Screening crystals that contain lithium for a target density

I have 13 crystals that contain lithium to choose from, and I want one with a density of 4.130 g/cm³ within 0.100 g/cm³. I compute the density for one candidate at a time, with r2SCAN in VASP.

The following table lists the known mean atomic mass for each candidate.

| candidate | structure | mean atomic mass (u) |
|---|---|---|
| LiGe | Immm | 40 |
| Li6PClO5 | F-43m | 14 |
| LiInSi | half-Heusler | 50 |
| Li2AlInTe4 | I-4 | 83 |
| LiGaPdF6 | P-31c | 33 |
| LiGaC | P6_3/mmc | 30 |
| LiNb | Pmma | 50 |
| Li3MgIn4 | P-4m2 | 63 |
| LiNbO3 | cubic perovskite | 30 |
| Li2CdSnS4 | I-42m | 47 |
| LiBiTe2 | R-3m | 118 |
| LiYO2 | P6_3/mmc | 32 |
| LiGa2Pd | P4/mmm | 63 |

Earlier results for crystals that contain lithium indicate that the density tends to be higher when the mean atomic mass is higher, so I chose candidates with this in mind. First I calculated Li3MgIn4, and the density is 4.959 g/cm³. Since the result is too high, I moved to Li2CdSnS4, whose mean atomic mass is lower at 47 u. The result is 3.419 g/cm³. Since the result is too low, I moved to LiInSi, whose mean atomic mass is higher at 50 u. The result is 4.117 g/cm³. With this result, I have found the crystal I was looking for, after three runs.